The strain along [110] under uniaxial stress that gives Fe6CoPt (P4/mmm) a chosen volume per atom

For Fe6CoPt (P4/mmm), the volume per atom depends on strain along [110] under uniaxial stress. The aim is a value of 12.19 Å³, within 0.01 Å³. The calculations are done with PBE in VASP 6.6.1. The settings at which a calculation may be performed are restricted to -3.6, -2.4, -1.2 and 0 %.

At −2.4 %, the first run yields 12.24 Å³. So far the result was too high. It is known that stretching a crystal usually gives it more volume. That pointed to −3.6 % as the next setting. The run gave 12.20 Å³. This result is within the tolerance. In total the search used two runs.